### Pressure required for a given density of InCuO (Cmme)

For InCuO (Cmme), the pressure is varied until the density equals 6.668 g/cm³ within 0.100 g/cm³. Each run uses PBEsol in VASP 6.6.1. For this search, runs are limited to 0, 2.5, 5 and 10 GPa.

The first run, at 0 GPa, gives 6.320 g/cm³. So far the result is too low. It is known that pressure raises the density. The next setting is therefore 5 GPa, and it yields 7.298 g/cm³.

A straight line through the last two runs reaches the target at about 1.8 GPa. The nearest available setting is 2.5 GPa, which gives 6.882 g/cm³. The target of 6.668 g/cm³ lies between the results for 0 GPa and 2.5 GPa, two neighbouring settings, but neither result is within the tolerance. The search ends without a match. The closest result is 6.882 g/cm³, from 2.5 GPa. A straight line between the two results reaches 6.668 g/cm³ at about 1.5 GPa.